### SiO2 (rutile): which biaxial strain in the (001) plane gave the minimum direct gap we were after

What we set out to find was the biaxial strain in the (001) plane that brought the minimum direct gap of SiO2 (rutile) to 5.947 eV within 0.030 eV, using r2SCAN calculations in Quantum ESPRESSO 7.5. All the crystal structures had been relaxed beforehand with PBE, and those were the structures the calculations used. Only the settings -1.5, 0, +1.5 and +3 % are admissible for the calculations.

The first run, at 0 %, gave 5.709 eV. The value so far was too low. One point could not tell us the direction, so a second run at +3 % was needed, and it gave 5.304 eV. A straight line through the last two runs reached the target at about -1.8 %. The nearest setting available was -1.5 %, and it gave 5.963 eV. So we had hit the target within the tolerance and stopped.